Search over the pressure for BaVZnO4 (I4mm), target density 5.67 g/cm³, tolerance 0.03 g/cm³. Method LDA, program VASP 6.6.1. Only the following settings are open for runs: 0, 2.5, 5 and 10 GPa.

Initial setting 0 GPa. Result: 5.61 g/cm³.

So far the value is too low. The next run uses 2.5 GPa, chosen because pressure raises the density. It gives 5.75 g/cm³. Search ended without a match. The results for 0 GPa and 2.5 GPa, which are neighbouring settings, lie on either side of 5.67 g/cm³, both outside tolerance. 0 GPa is closest at 5.61 g/cm³. Interpolated setting for the target: about 1.1 GPa.